Target: a minimum direct gap of 0.984 eV within 0.080 eV, among 9 crystals that contain carbon. Each candidate is calculated in turn with RPBE in SIESTA. Before these calculations, each structure was relaxed with PBE.

Known mean atomic mass of the candidates:

```
candidate          mean atomic mass (u)
SiC (P3m1)                        20.05
Ag2CO3 (P2_1/m)                   45.96
HfTi2Si3C6 (P31m)                 35.88
Si5SnC6 (P3m1)                    27.60
Si5GeC6 (P3m1)                    23.76
TiSiC2 (P6_3mc)                   24.99
Zr2HfSi3C6 (P31m)                 43.10
SiC (P6_3mc)                      20.05
SiC (R3m)                         20.05
```

For crystals that contain carbon, earlier results link a higher mean atomic mass mostly to a smaller minimum direct gap. The search uses this to choose candidates. Starting with SiC (P6_3mc) gives 3.186 eV. The result is too high, so Zr2HfSi3C6 follows, with a higher mean atomic mass of 43.10 u. It yields 0.979 eV. The value falls inside the tolerance, so the search stops with this crystal.